### Screening crystals that contain molybdenum for a chosen density

Among 9 crystals that contain molybdenum, I searched for one with a density within 0.200 g/cm³ of 5.657 g/cm³, calculating the candidates one at a time with PBE in the unnamed plane-wave code.

For all candidates, the mean atomic mass was known beforehand. It is listed here.

```
candidate,mean atomic mass (u)
MoH3 (P-3m1),25
MoS (P6_3/mmc),64
Hg3Mo (Cu3Au type),174
TiMo3Ge8 (C222),76
Mo6H (P-4m2),82
Nb2MoN3 (P-62m),54
MoSb3 (Cu3Au type),115
MoSi6 (Fm-3m),38
TiMo3Si8 (Cmmm),47
```

I relied on a trend seen in earlier results for crystals that contain molybdenum: where the mean atomic mass is higher, the density is mostly higher as well.

A first run for Hg3Mo gives 14.635 g/cm³.

That is too high, so I turned next to a crystal with a lower mean atomic mass: TiMo3Si8, whose mean atomic mass is 47 u. It gives 5.649 g/cm³.

I therefore take this crystal as the answer to the search, after two runs in total.